# Screening of crystals that contain tin for a specified band gap

The question is which of 10 crystals that contain tin has a band gap of 2.452 eV, within 0.100 eV. The band gap is calculated with PBE in GPAW, one candidate at a time. All calculations start from geometries that had been relaxed with PBEsol. For all candidates, the mean atomic mass is known beforehand, as shown below.

| candidate | structure | mean atomic mass (u) |
|---|---|---|
| Sr2HfSnO6 | I4/m | 56.84 |
| BaSnP2O8 | P-3m1 | 37.16 |
| SiGe3Sn4 | Pm | 90.10 |
| SiSn3O8 | Cmmm | 42.68 |
| ZnSnTe2 | P4/mmm | 109.82 |
| CsSnI2Cl | Pmmm | 108.17 |
| SnGeSiC | Cm | 57.86 |
| SnPbB2O6 | R-3 | 44.35 |
| Zn2SiSnO6 | R3 | 37.35 |
| Ge5Sn2C | P3m1 | 76.57 |

Earlier results for crystals that contain tin show that those with a higher mean atomic mass mostly have a smaller band gap, and this trend guided the choice.

For SnGeSiC, the first crystal calculated, the band gap is 0.000 eV. The value being too low, the search turns to BaSnP2O8, which has a lower mean atomic mass (37.16 u). Its calculated value is 3.504 eV. Drawing a straight line through the last two points suggests a mean atomic mass of roughly 43.37 u, and SiSn3O8, at 42.68 u, is the closest candidate left. Its value is 1.330 eV. According to a linear estimate, the target corresponds to a mean atomic mass of about 39.83 u. The candidate closest to this among those left is Zn2SiSnO6 (37.35 u), with a result of 2.406 eV. This crystal is therefore the one that was sought, and the search ended there.